### Crystals of two elements screened by minimum direct gap

Question: which of the 13 crystals of two elements has a minimum direct gap of 6.390 eV, within 0.200 eV? The minimum direct gap is calculated with PBE0@PBE in GPAW 26.7.0, one candidate at a time. All structures were first relaxed with LDA. Each candidate, with its mean atomic mass, which is already known:

| candidate | structure | mean atomic mass (u) |
|---|---|---|
| ZrO2 | fluorite | 41.1 |
| MgO | rock salt | 20.2 |
| ZnO | zinc blende | 40.7 |
| BP | wurtzite | 20.9 |
| GeC | R-3m | 42.3 |
| SiC | zinc blende | 20.0 |
| Ge3N4 | I-43d | 39.1 |
| CaF2 | fluorite | 26.0 |
| Si3Ge | P3m1 | 39.2 |
| GaN | NiAs type | 41.9 |
| SiO2 | rutile | 20.0 |
| Ta2O5 | Cmmm | 63.1 |
| Ga2O3 | R-3c | 37.5 |

Trend for crystals of two elements from earlier results: higher mean atomic mass, mostly smaller minimum direct gap. The candidates are chosen accordingly.

Run 1, BP: 4.271 eV. Below the target, so the choice moves to a lower mean atomic mass. SiC (20.0 u) gives 6.433 eV. The target is 6.390 eV, and this crystal meets it. Total: two runs.